For 12 sheets that contain selenium, the aim was to find one with an electron affinity of 4.187 eV, within 0.060 eV. The electron affinity was obtained one candidate at a time, with r2SCAN+D3(BJ) in the unnamed plane-wave code.

The band gap of each candidate is known from earlier calculations and is listed below.

```
candidate,form,band gap (eV)
Hf2TiSe4S2,single layer,0.46
BiSbTeSe2,"turned 180°, Se over Se",1.04
Sn3Se4S2,single layer,1.36
ScSiSe3,4 layers,1.50
HfTiSe4,single layer,0.19
MoSeS,single layer,1.68
Sb4Se3S3,single layer,0.73
Al2Se5,2 layers,1.69
Sn3TeSe8,2 layers,0.32
Mo5Te2Se8,single layer,1.47
In2SeS,2 layers,1.63
GaIn2Se3,2 layers,1.65
```

Earlier results for sheets that contain selenium show that those with a larger band gap mostly have a smaller electron affinity, and this was used to guide the choice of candidates. A value of 4.124 eV was obtained for MoSeS, the first candidate. To bring the result up, In2SeS was taken next, as its band gap of 1.63 eV is smaller. It gave 4.367 eV. To bring the result down, GaIn2Se3 was taken next, as its band gap of 1.65 eV is larger. It gave 4.187 eV. The tolerance is met, so this is the crystal that was being looked for.